The volume per atom of TaVO5 (P2_1/m) as a function of the biaxial strain in the (001) plane

This search aims to find the biaxial strain in the (001) plane at which TaVO5 (P2_1/m) attains a volume per atom of 12.97 Å³, to within 0.03 Å³, using PBE calculations in CP2K. Only the settings -1.2, 0, +1.2 and +2.4 % were available for the calculations, and any answer must be drawn from them.

We begin at +2.4 %, which yields 13.52 Å³. The value so far was too high. Because stretching a crystal usually gives it more volume, the next run used 0 %, which gave 13.14 Å³. Drawing a straight line through the last two results places the target near -1.1 %. The run at -1.2 %, the nearest possible setting, gives 12.96 Å³. This meets the target of 12.97 Å³ within the tolerance, and the search stops.

The table below lists every run described above, in the order in which it was made.

| strain (%) | volume per atom (Å³) |
|---|---|
| 2.4 | 13.52 |
| 0 | 13.14 |
| -1.2 | 12.96 |